**The mean nearest-neighbour distance of CuSn (NiAs type) as a function of strain along [0001] under uniaxial stress**

For CuSn (NiAs type), we seek the strain along [0001] under uniaxial stress giving a mean nearest-neighbour distance of 2.5757 Å, with a tolerance of 0.0030 Å, from PBEsol calculations carried out in VASP. Calculations are available only at -2, -1, 0, +1 and +2 %.

A first run at +2 % returns 2.6145 Å. It is known that stretching a crystal usually moves its atoms apart. As the result was too high, the search moved to +1 % and obtained 2.6019 Å. From the last two runs, a linear estimate puts the target at about −1.1 %. The closest available setting is −1 %, which gives 2.5767 Å. This result lies within the tolerance, which ends the search after three runs.